The aim is to set the biaxial strain in the (0001) plane so that ZrHfN2 (R-3m) reaches a Fermi velocity of 8.60 ×10⁵ m/s, to within 0.01 ×10⁵ m/s. Calculations with PBEsol in VASP are used for this. Only a fixed set of settings is allowed: -2.25, -1.5, -0.75 and 0 %.

At 0 %, the starting point, the value is 8.68 ×10⁵ m/s.

Starting at an extreme setting gave a value that was too high. Only one direction is now open. The next run uses −0.75 % and returns 8.60 ×10⁵ m/s. The target is met, so the search finishes.